We look for a density of 6.54 g/cm³, within 0.20 g/cm³, among 11 crystals of space group Pm. The density is calculated with revPBE in SIESTA 5.4.2, one candidate at a time.

For each candidate we already know the mean atomic mass. The table lists it.

```
candidate     mean atomic mass (u)
ZrSi2N4                       29.1
Ir4Si3Ge                     115.7
Co3PdSi3Ge                    55.0
Co3PtSi3Ge                    66.1
Al3In3Co2Cu2                  67.0
Ni3Cu3Sn2                     75.5
ZrTi2NiSi4                    44.7
Zn2SnPb                      114.2
Co3PdSi4                      49.4
BeCd2HgS4                     70.3
Zn2PbAs                      103.2
```

Earlier results give us a rule of thumb for crystals of space group Pm. When the mean atomic mass is higher, the density is mostly higher too. This guides which candidate we try.

1. We start with Co3PtSi3Ge. The result is 8.28 g/cm³.
2. The result is too high. We move to a lower mean atomic mass and take ZrTi2NiSi4 (44.7 u). It gives 4.67 g/cm³.
3. From the last two results, a straight line points to a mean atomic mass of roughly 55.8 u. We take Co3PdSi3Ge, with 55.0 u, as the closest. It gives 6.93 g/cm³.
4. A straight line through the last two results puts the target at a mean atomic mass of about 53.2 u. Of the crystals left, Co3PdSi4 comes nearest, at 49.4 u. It gives 6.43 g/cm³.

It meets the target within the tolerance. We have found our crystal.